Search for a given effective hole mass in crystals that contain tin

Target: an effective hole mass of 0.66 mₑ, within 0.02 mₑ, among 9 crystals that contain tin. Candidates are computed in turn with PBE+D3(BJ) in GPAW. Earlier calculations already provide the band gaps of the candidates, shown here:

| candidate | structure | band gap (eV) |
|---|---|---|
| Hf2TiSnS8 | Cm | 0.329 |
| ZrSnS4 | P3m1 | 0.890 |
| ZnSnO2 | P2_1/m | 0.875 |
| SnO | Cmc2_1 | 1.173 |
| ZrSnS4 | P-3m1 | 0.745 |
| ZrHfSn3Se5S5 | P3m1 | 0.383 |
| Sn4TeSe4S3 | P3m1 | 0.486 |
| Hf2SnSe4S2 | Cm | 0.328 |
| Sn3Se5S | Cm | 0.459 |

For crystals that contain tin, earlier results suggest that the effective hole mass is mostly larger where the band gap is larger, so the choice follows the band gap. The first candidate, ZrSnS4 (P3m1), gives 0.81 mₑ. To come down, the next choice is ZrSnS4 (P-3m1), whose band gap of 0.745 eV is smaller. It gives 0.67 mₑ. This crystal is the one the search was looking for.